This part searches for a value of the pressure that brings the mean nearest-neighbour distance of VW4N5 (I4/m) to 2.092 Å. Results within 0.001 Å count as a match. The method is MACE-MPA-0, and the program is MACE. Runs are possible only at the following settings: 0, 1.5, 3 and 4.5 GPa.

The search begins at 3 GPa. Here the result is 2.085 Å. So far the result is too low. Since pressure usually brings the atoms closer together, the next setting should be 0 GPa. The run with 0 GPa gives 2.092 Å. This value is close enough to 2.092 Å. No further runs are needed.